**Finding a crystal with a given minimum direct gap among crystals that contain bismuth**

Among 9 crystals that contain bismuth, the one with a minimum direct gap of 2.98 eV is to be found, to within 0.20 eV. The candidates are calculated one at a time in the unnamed code with HSE03. A different method, PBEsol, had been used to relax the crystal structures before these calculations were made. The table below gives the known mean atomic mass of all candidates.

| candidate | mean atomic mass (u) |
|---|---|
| AlBiO3 (R-3) | 56.8 |
| Pb2Bi2Te5 (Cm) | 163.4 |
| Sc2BiF9 (Cmmm) | 39.2 |
| NbBiO4 (Cmmm) | 61.0 |
| MgZnBi4O12 (Pm) | 62.1 |
| NaBiS2 (R-3m) | 74.0 |
| Ba8Bi4H2O (I4/mmm) | 130.2 |
| Ag2Bi2Te3S3 (Cm) | 111.3 |
| Ge2Bi2Te5 (Cm) | 133.5 |

From earlier results it is known that, for crystals that contain bismuth, the minimum direct gap is mostly smaller when the mean atomic mass is higher. This rule, which is limited to crystals that contain bismuth, is followed here. To begin with, the minimum direct gap of MgZnBi4O12 is calculated. It is 0.79 eV. The value is too low. The next candidate is therefore Sc2BiF9, whose mean atomic mass of 39.2 u is lower, and 6.06 eV is found for it. The next candidate is chosen with a straight line through the last two results, which meets the target at a mean atomic mass of about 52.6 u. This is closest to AlBiO3 (56.8 u), which gives 4.33 eV. The value is too high. The next candidate is therefore NbBiO4, whose mean atomic mass of 61.0 u is higher, and 2.18 eV is found for it. The search ends without a match. From the results obtained so far and the rule used to guide the search, the wanted crystal is expected to have a mean atomic mass between 56.8 u and 61.0 u, but none of the untried candidates falls in that range. The closest result, 2.18 eV, was obtained for NbBiO4.